**Finding the strain along [111] under uniaxial stress at which MgSe (rock salt) reaches a target minimum direct gap**

We determine at what strain along [111] under uniaxial stress the minimum direct gap of MgSe (rock salt) comes to 2.35 eV within a tolerance of 0.01 eV. The calculations are carried out with PBEsol in VASP 6.6.1. Only the settings -4.5, -3, -1.5 and 0 % are admissible in the runs, which means that the search proceeds over these values alone.

At 0 %, the starting point of the search, the result is 2.51 eV. With the first run placed at the outermost setting and its result above the target, every remaining candidate lies on one side. The next step is -3 %, and it gives 2.35 eV. This lies within the tolerance around the target of 2.35 eV, so the search ends here after two runs.